I go through 9 zinc vacancies one by one, calculating the defect formation energy with PBE in GPAW, until one is within 0.060 eV of 3.257 eV. I collect the outward shift of the neighbours of each candidate from earlier calculations in the table below.

```
candidate   crystal structure                                       defect  mean outward shift of neighbours (Å)
Cu2ZnSnS4                 I-4                 Zn vacancy, cell of 31 atoms                                 -0.05
Zn3CdSe2S2               P3m1  Zn vacancy (next to 4 Se), cell of 31 atoms                                 -0.09
ZnCo2S4                spinel                 Zn vacancy, cell of 27 atoms                                 -0.01
Zn4SO3                  P-43m                 Zn vacancy, cell of 31 atoms                                  0.12
ZnCdHgS3                 P3m1                 Zn vacancy, cell of 23 atoms                                  0.03
Zn2TeSe                  P3m1   Zn vacancy (site 5 of 6), cell of 35 atoms                                 -0.20
Zn2HgS3                P6_3mc   Zn vacancy (site 2 of 2), cell of 35 atoms                                 -0.02
Zn2SeS                  P-4m2                 Zn vacancy, cell of 31 atoms                                 -0.07
ZnAl2S4                spinel                 Zn vacancy, cell of 27 atoms                                  0.03
```

For zinc vacancies, earlier results suggest that the defect formation energy is mostly higher where the outward shift of the neighbours is larger. I pick candidates on that basis.

The first crystal I calculate is the Zn vacancy in Zn2TeSe, with a defect formation energy of 2.126 eV. Too low. I switch to a larger outward shift of the neighbours, choosing the Zn vacancy in Zn2SeS at -0.07 Å: 3.544 eV. The linear estimate from the last two results is an outward shift of the neighbours of roughly -0.10 Å. The closest remaining candidate is the Zn vacancy in Zn3CdSe2S2, at -0.09 Å. Result: 3.242 eV. This is the crystal I was looking for, and the search ends after three runs.